The task is to determine the pressure that brings the Drude plasma energy of MoP (WC type) to 5.377 eV ± 0.020 eV, by calculations with PBE in VASP 6.6.1. The accessible settings are limited to 0, 4, 8 and 16 GPa.

At 4 GPa, the starting point, the result is 5.494 eV. Since the value is too high and one run cannot indicate the direction, 8 GPa is tried next and gives 5.593 eV.

A linear estimate from the last two results puts the target near −0.7 GPa. The closest setting available, 0 GPa, gives 5.389 eV. This meets the tolerance. The search is complete.